At which biaxial strain in the (10-10) plane does the band gap of CdS (P6_3mc) reach 2.242 eV, within 0.007 eV? Calculations with GLLB-SC in GPAW 26.7.0 answer this. All structures had first been relaxed, using PBEsol. Calculations are available only at 0, +0.5, +1 and +1.5 %.

Starting at 0 %, the value is 2.384 eV. At the first setting, which lies at one end of those available, the value is too high. It follows that the next candidate is +1 %. This run gives 2.291 eV. A straight line through the last two runs reaches the target at about +1.53 %. The nearest available setting, +1.5 %, gives 2.243 eV. This meets the target of 2.242 eV within the tolerance after three runs.